The density of crystals that contain silicon and selection of a candidate with the target value

A crystal with a density of 7.994 g/cm³, within 0.200 g/cm³, was searched for among 11 crystals that contain silicon. To this end, the density was computed with GPAW, using PBEsol, for one candidate at a time.

The candidates are listed below together with their known mean atomic mass.

```
candidate	mean atomic mass (u)
LaCoPtSi2 (I-4m2)	89.8
Co3Si2Ge (Cmmm)	50.9
CeAlSi (I4_1md)	65.1
Pt6SiGe2 (P-62m)	149.3
HfTi2SiO8 (Pmmm)	35.9
TiTaSi2 (Cmmm)	71.2
Si2GeSnP4 (I-4)	46.4
Ba2SrSi6 (P-3m1)	59.0
HfCoPdSi2 (I-4m2)	80.0
Si10GePb (Cm)	46.7
Si8Ge6SnC (Cm)	49.4
```

For crystals that contain silicon, earlier results indicate that the density is mostly higher when the mean atomic mass is higher. This relation was applied in selecting the candidates.

A value of 4.032 g/cm³ was obtained for the first candidate, Si8Ge6SnC. A crystal with a higher mean atomic mass was required, since the result was too low. For LaCoPtSi2, with 89.8 u, the calculation yielded 8.846 g/cm³. Fitting a straight line to the last two results pointed to a mean atomic mass of about 82.6 u. Next was HfCoPdSi2, with 80.0 u, the nearest available. Result: 9.332 g/cm³. Contrary to expectation, the value obtained for HfCoPdSi2 lies further from the target, showing that the mean atomic mass alone does not govern the outcome. The search was continued. A crystal with a lower mean atomic mass was required, since the result was too high. For TiTaSi2, with 71.2 u, the calculation yielded 7.917 g/cm³. With this value, the crystal sought was found, and no further candidates were examined.